To find the biaxial strain in the (001) plane that brings the minimum direct gap of AlGaIn2N4 (Cm) to 0.89 eV (tolerance 0.01 eV), we ran a series of vdW-DF-cx calculations in SIESTA 5.4.2. All calculations were performed on structures relaxed beforehand with PBEsol. Only the settings 0, +0.8, +1.6 and +2.4 % are accessible in the present set of runs.

Our initial setting of 0 % gives 0.97 eV. +0.8 % was tried next, because the first run, made at the end of the range of settings, gave a value that was too high and left candidates on one side only. It gave 0.89 eV. No further settings were tried, as this value falls within the tolerance. The search thus required two runs.